The question is which of 15 films that contain selenium has an ionisation energy of 4.45 eV, within 0.06 eV. I calculated the ionisation energy for one candidate at a time, with PBE in GPAW 26.7.0. Each candidate's mean nearest-neighbour distance is known from earlier calculations, as follows:

```
candidate	crystal structure	film	mean nearest-neighbour distance (Å)
In2CdSe4(101)	I-42m	10.6 Å	2.57
Cs2Rb2Se3S3(010)	Cm	15.9 Å	2.72
KNaSe(100)	Pnma	8.1 Å	2.98
Zn3TeSeS(11-20)	P3m1	8.2 Å	2.40
ZnCd2Se3(100)	I-4m2	8.5 Å	2.54
PtSnSe(001)	P2_13	12.7 Å	2.55
InAgSe2(110)	I-42d	4.4 Å	2.56
PbSe(110)	rock salt	19.8 Å	2.98
In2SeS2(100)	C2	14.8 Å	2.57
BiSeI(010)	Pnma	6.3 Å	2.82
Li4SeS(11-20)	R-3m	8.3 Å	2.44
AlGaSe3(010)	Cc	13.7 Å	2.39
ZnHgSeS(11-20)	P3m1	8.3 Å	2.40
Li3PSe4(100)	I-42m	8.9 Å	2.32
Sc2Te2Se(11-20)	P-6m2	4.4 Å	2.70
```

The choice was guided by earlier results for films that contain selenium. In those, a larger mean nearest-neighbour distance mostly came with a lower ionisation energy. The search began with Zn3TeSeS(11-20). That gives 5.55 eV. The result is above the target. I moved to a crystal with a larger mean nearest-neighbour distance, Cs2Rb2Se3S3(010) with 2.72 Å. It comes out at 4.43 eV. That matches the target of 4.45 eV. The search ends with this crystal, after two runs.